### Screening crystals that contain aluminium for a target minimum direct gap

This search covers 12 crystals that contain aluminium. It seeks a minimum direct gap of 3.619 eV (tolerance 0.100 eV) and calculates it with PBE in GPAW for one candidate at a time.

Candidates and their mean nearest-neighbour distance, known from earlier calculations:

```
candidate   structure  mean nearest-neighbour distance (Å)
Ba2TaAlO6      P4/mmm                                 2.15
AlGa2As3       P6_3mc                                 2.49
Al3B2P5          Imm2                                 2.13
AlGaCu2Te4        I-4                                 2.62
Al2In3As4P         Cm                                 2.50
Al2InAs3         P3m1                                 2.51
AlB2N3           P3m1                                 1.60
Li2AlInI6       Fm-3m                                 3.11
BaLaAlO4         I4mm                                 2.15
YAl2GaN4        P-42m                                 1.99
ScAlAs2           R3m                                 2.53
AlB3N4          P-43m                                 1.65
```

Guide for crystals that contain aluminium, from earlier results: a larger mean nearest-neighbour distance mostly comes with a smaller minimum direct gap. The first candidate is AlGaCu2Te4. Its minimum direct gap comes out at 0.530 eV. To bring the value up, AlB2N3 follows, whose mean nearest-neighbour distance of 1.60 Å is smaller. Result: 4.133 eV. Joining the last two results by a straight line points to a mean nearest-neighbour distance of about 1.75 Å. Among the rest, AlB3N4, at 1.65 Å, is closest. Its result is 3.588 eV. That matches the target of 3.619 eV, so this is the crystal sought. The search ends after three runs.